**Finding the right biaxial strain in the (010) plane for a chosen density in HfTiSi2O8 (Pmmm)**

The task is to find the biaxial strain in the (010) plane at which HfTiSi2O8 (Pmmm) has a density of 5.940 g/cm³, within 0.020 g/cm³, using PET-OMAD-S+D3(BJ) calculations in UPET. Runs are possible at -4.5, -3, -1.5 and 0 %, and at no other settings.

Starting at -4.5 %, the calculation gives 6.400 g/cm³. The result so far is too high, and physics points the way: stretching a crystal usually lowers its density. Moving accordingly to -1.5 % gives 6.080 g/cm³. The last two points, joined by a straight line, suggest about -0.2 %. Taking the nearest setting, 0 %, the result is 5.928 g/cm³. That is within the tolerance, so the search ends after three runs.